The goal is a density of states near the Fermi level of 0.18 states/eV per atom, with a tolerance of 0.02 states/eV per atom. We go through 10 crystals that contain tantalum one at a time and calculate the density of states near the Fermi level with PBEsol in GPAW 26.7.0.

The table below collects the volume per atom of the candidates from earlier calculations.

| candidate | volume per atom (Å³) |
|---|---|
| TaWC2 (P-6m2) | 12.36 |
| TaPt (P4/mmm) | 15.91 |
| TaFePb2O6 (P4/mmm) | 12.54 |
| TaSnPb2O6 (P4/mmm) | 13.62 |
| Ti3Ta3C4 (P3m1) | 12.55 |
| Ta2RuW (P4/mmm) | 16.03 |
| Ti2Ta3C5 (C2/m) | 10.59 |
| TaPd (P4/mmm) | 15.79 |
| TaNb3N4 (P-6m2) | 10.40 |
| TiTaVGe3 (Imm2) | 16.59 |

Earlier results for crystals that contain tantalum show that those with a larger volume per atom mostly have a higher density of states near the Fermi level. This guides the choice of the next candidate.

We start with Ta2RuW, which gives 0.45 states/eV per atom.

This is too high, so the next candidate has a smaller volume per atom: TaFePb2O6, at 12.54 Å³. It gives 0.30 states/eV per atom.

To bring the result down toward the target, we choose a smaller volume per atom: Ti2Ta3C5 with 10.59 Å³, giving 0.30 states/eV per atom.

Since the value is too high, the next choice is TaNb3N4, with a smaller volume per atom of 10.40 Å³. The calculation returns 0.19 states/eV per atom.

This crystal is the one the search looks for, so the search ends here.